A crystal with a minimum direct gap of 5.571 eV, within a tolerance of 0.200 eV, is sought among 15 crystals that contain silicon. Calculations are performed one crystal at a time, with PBEsol in GPAW 26.7.0. The crystal structures used here had previously been relaxed with r2SCAN.

For guidance, the mean atomic mass of every candidate, known in advance, is tabulated below.

| candidate | structure | mean atomic mass (u) |
|---|---|---|
| SiGe5N8 | F-43m | 35.95 |
| SiO2 | P6_222 | 20.03 |
| SiGe3O8 | P2 | 31.16 |
| HfTiSi2S8 | I-4m2 | 44.92 |
| ScNbSi2O8 | I-4m2 | 26.84 |
| LiSi2N3 | Cmc2_1 | 17.52 |
| Si3SnO8 | Pmmm | 27.58 |
| Ti5SiN8 | F-43m | 27.11 |
| HfSi3O8 | Fmm2 | 32.56 |
| Si2GeC5 | Cm | 23.61 |
| SiO2 | Fd-3m | 20.03 |
| BeSiN2 | I-42d | 16.28 |
| Si2Sn | I-4m2 | 58.29 |
| TiSiO4 | Cmmm | 23.32 |
| Be2SiSnP4 | I-4 | 36.09 |

Among crystals that contain silicon, a higher mean atomic mass has mostly been found together with a smaller minimum direct gap in earlier results, and the search is guided accordingly. A first calculation for Si2GeC5 gave a minimum direct gap of 1.723 eV. As the last result is too low, LiSi2N3, with a lower mean atomic mass (17.52 u), was calculated next and gave 5.567 eV. With this result inside the tolerance, the search among the crystals was concluded after two runs.